Using PBEsol in the unnamed plane-wave code, we search for the share of Ge replaced by Sn at which the Debye temperature of Si3Ge3N8 (Cc) comes to 662 K, allowing a deviation of 10 K. We can run the calculation only at 0, 33.3, 66.7, 83.3 and 100 %.

The first run, at 66.7 %, gives 591 K. The result lies below the target. Since a single run does not show the direction, we try 0 % next and obtain 736 K.

From a linear estimate through the last two points, the target lies at about 34 %. At 33.3 %, the closest available setting, the calculation gives 656 K. This meets the target 662 K within the tolerance and ends the search after three runs.